Finding the strain along [110] under uniaxial stress at which Co3Ni3PtW (P-4m2) reaches a set density

This search finds the strain along [110] under uniaxial stress that gives Co3Ni3PtW (P-4m2) a density of 13.241 g/cm³, within 0.010 g/cm³. Each run is a PBEsol calculation in VASP. Calculations are available only at -2, -1, 0, +1 and +2 %.

The first run, at -1 %, gives 13.298 g/cm³. It is known that stretching a crystal usually lowers its density. The value so far is too high, so the search continues with 0 %, which yields 13.236 g/cm³. That result meets the target of 13.241 g/cm³ within the tolerance. The search stops after two runs.